Search over 14 crystals of space group I4mm for a net spin moment per atom of 2.18 μB within 0.08 μB. Method: r2SCAN in VASP 6.6.1, one candidate per run. The geometries come from an earlier relaxation with PBEsol. Each candidate's density of states near the Fermi level, taken from earlier calculations, is listed below.

```
candidate   DOS within 0.2 eV of the Fermi level (states/eV per atom)
HfTiCrN3                                                          0.4
CoNiCu                                                            0.7
EuPtGe3                                                           0.6
LuVHg                                                             0.4
ErMn2AlAs                                                         1.4
HfRuPb2O6                                                         0.3
Al4CoNiPt2                                                        0.3
KYIrO4                                                            0.5
KFe2BiAs                                                          0.5
ScVHg                                                             0.6
SmMn2AlAs                                                         1.4
MnFeCo                                                            0.8
CoNiPt                                                            0.8
Fe2CoNi2                                                          0.7
```

In earlier results for crystals of space group I4mm, densities of states near the Fermi level and net spin moments per atom mostly rise together, a higher density of states near the Fermi level going with a larger net spin moment per atom. This guides the choice. The first candidate is ScVHg, with a net spin moment per atom of 0.33 μB. Too low. Next is SmMn2AlAs, whose density of states near the Fermi level is higher (1.4 states/eV per atom). Result: 2.21 μB. This is the crystal sought. The search took two runs.